# Selecting from films with (110) faces that contain bromine by electron affinity

Calculations with PBEsol in VASP, done for one candidate at a time, are used to find which of 16 films with (110) faces that contain bromine has an electron affinity of 1.28 eV, within 0.10 eV.

Known values of mean nearest-neighbour distance, from earlier calculations, are collected in the table below for all candidates.

| candidate | crystal structure | film | mean nearest-neighbour distance (Å) |
|---|---|---|---|
| Cs2TiBr2Cl4(110) | Imm2 | 12.0 Å | 2.649 |
| Ag3IBr2(110) | I4/mmm | 8.7 Å | 2.808 |
| Rb3I2Br(110) | P4/mmm | 9.1 Å | 3.593 |
| Ti2SnBrN3(110) | P4/mmm | 4.3 Å | 2.093 |
| RbBr(110) | CsCl type | 11.5 Å | 3.491 |
| Rb2Ag5Br7(110) | – | 14 Å, Rb at the surface | 2.837 |
| CsBr(110) | CsCl type | 9.0 Å | 3.643 |
| TlBr(110) | rock salt | 9.3 Å | 3.093 |
| NaBr(110) | rock salt | 12.5 Å | 2.895 |
| Na2Ag5Br7(110) | – | 14 Å, Na at the surface | 2.810 |
| Na3BrCl2(110) | I4/mmm | 8.6 Å | 2.794 |
| CaBrCl(110) | P2/m | 14.2 Å | 2.725 |
| Cs2SnI4Br2(110) | Imm2 | 6.6 Å | 2.971 |
| RbKIBr(110) | P4/mmm | 6.9 Å | 3.404 |
| SrCaPBr(110) | – | 9 Å, Ca at the surface | 2.924 |
| AgBr(110) | rock salt | 14.0 Å | 2.772 |

In earlier results for films with (110) faces that contain bromine, those with a larger mean nearest-neighbour distance were mostly the ones with a smaller electron affinity. This is used to pick the next candidate.

A first calculation, for Na3BrCl2(110), yields an electron affinity of 1.86 eV.

Since the result is too high, the next candidate has a larger mean nearest-neighbour distance. Cs2SnI4Br2(110), with 2.971 Å, gives 4.93 eV.

With Cs2SnI4Br2(110), the result moved away from the target, so factors other than the mean nearest-neighbour distance play a part. The search goes on. With the value above the target, CsBr(110) is tried next for its larger mean nearest-neighbour distance of 3.643 Å. The result is 1.33 eV.

The target of 1.28 eV is met within the tolerance by this crystal, and no further candidates are needed.